Choosing the thickness of a film with (110) faces for a set electron affinity in MgO (rock salt)

The task is to find the thickness of a film with (110) faces at which MgO (rock salt) has an electron affinity of 2.72 eV, within 0.03 eV. The calculations use PBEsol+D3(BJ) in VASP. Before these calculations, all crystal structures had been relaxed with PBE. The available settings are limited to 4.5, 9, 13.5 and 18 Å.

At 13.5 Å, the first calculation gives 2.62 eV.
This is below the target. To learn which way to go, a second run is made at 9 Å. It gives 2.72 eV.
The result is close enough to the target. No further runs are needed.